Looking among 10 crystals of space group Pca2_1 for a density of 5.94 g/cm³ within 0.10 g/cm³. Density is calculated for one candidate at a time, with MACE-MPA-0 in MACE. Known mean atomic mass of the candidates:

```
candidate	mean atomic mass (u)
TiNbO4	34.13
CuSnO3	46.05
HfS2	80.87
HfSe2	112.14
ZrS2	51.78
ZrSe2	83.06
GaAlN2	31.18
TiS2	37.33
MgSnO3	38.20
GaInP2	61.62
```

Earlier results for crystals of space group Pca2_1 show that those with a higher mean atomic mass mostly have a higher density. This guides the choice.

Beginning with GaInP2, the result is 4.33 g/cm³. That is too low, so the next candidate has a higher mean atomic mass: ZrSe2, with 83.06 u. It gives 5.89 g/cm³. Done: ZrSe2 gives 5.89 g/cm³, in two runs.